## Finding the strain along the line at right angles to a shortest lattice vector under uniaxial stress for a set minimum direct gap in W2Mo2Se3S5 (single layer)

Runs with HSE06@PBE in GPAW 26.7.0 determine the strain along the line at right angles to a shortest lattice vector under uniaxial stress at which W2Mo2Se3S5 (single layer) has a minimum direct gap of 1.99 eV, within 0.01 eV. The crystal structures come from an earlier relaxation with a different method, r2SCAN. Only the settings 0, +1.2, +2.4 and +3.6 % are available for this search.

The initial setting is 0 %, and the result is 2.12 eV.

The first result, from a setting at the end of the range, lies above the target. The remaining settings all lie on one side, and the search picks +1.2 % from them. This run returns 2.06 eV.

A linear estimate from the last two runs puts the target near +2.6 %. The run at +2.4 %, the closest setting available, gives 2.00 eV.

This meets the target of 1.99 eV within the tolerance, so no further run follows.